The aim of this part of the work was to locate the strain along a shortest lattice vector under uniaxial stress for which the electron affinity of V2O5 (single layer) equals 6.72 eV within a tolerance of 0.01 eV. The calculations were carried out with PBE in GPAW 26.7.0. Since runs are possible only at -1.5, 0, +1.5 and +3 %, the answer is restricted to these values.

Starting at 0 %, we obtain 6.68 eV. As this falls short of the target and the direction of the dependence was not yet known, we made a second run at -1.5 % and obtained 6.63 eV. A straight line through the last two results reaches the target at about +1.2 %. The nearest available setting is +1.5 %, which gives 6.71 eV. The result is thus within the tolerance, and the search concluded after three runs in total.